Take 10 crystals with the half-Heusler structure that contain antimony. We look for a minimum optical phonon frequency of 118.0 cm⁻¹, with a tolerance of 4.0 cm⁻¹. We calculate one crystal after another with r2SCAN in VASP.

Earlier calculations already give the volume per atom for each candidate. The table shows them.

```
candidate  volume per atom (Å³)
MnPtSb                    19.96
NbCoSb                    17.44
HfIrSb                    20.77
LaPtSb                    26.62
InNiSb                    20.08
MgAuSb                    22.60
MgHgSb                    26.79
CuPtSb                    18.85
GdNiSb                    21.62
TaFeSb                    17.26
```

For crystals with the half-Heusler structure that contain antimony, a larger volume per atom mostly goes with a lower minimum optical phonon frequency. That is what earlier results show. So it guides which candidate we pick. We start with CuPtSb. The result is 134.2 cm⁻¹. Too high. We move to MnPtSb, whose volume per atom is larger at 19.96 Å³. That gives 162.4 cm⁻¹. With MnPtSb, we got further from the target. The rule of thumb did not hold here. The volume per atom clearly is not the whole story. Being too high, the result points towards a larger volume per atom. The choice falls on MgAuSb (22.60 Å³), which gives 119.5 cm⁻¹. That result falls inside the tolerance. The search ends here with this crystal, after three runs.